Sought: the biaxial strain in the (001) plane that gives TaNbO5 (Cm) a volume per atom of 17.190 Å³ ± 0.010 Å³. Method: PET-MAD-S 1.6. Program: UPET. Calculations are available only at -2.25, -1.5, -0.75 and 0 %.

The first run, at 0 %, gives 17.316 Å³. The result is too high. The next setting, −0.75 %, was taken on the side indicated by the fact that stretching a crystal usually gives it more volume. It gave 17.222 Å³. The value moved toward the target without reaching it, so the setting is taken further, to −1.5 %. Result: 17.157 Å³. Neither −1.5 % nor −0.75 % gives a result within the tolerance, although the target 17.190 Å³ lies between their results and no setting lies between them. The better of the two is −0.75 %, at 17.222 Å³. The linear estimate for the target is about −1.12 %.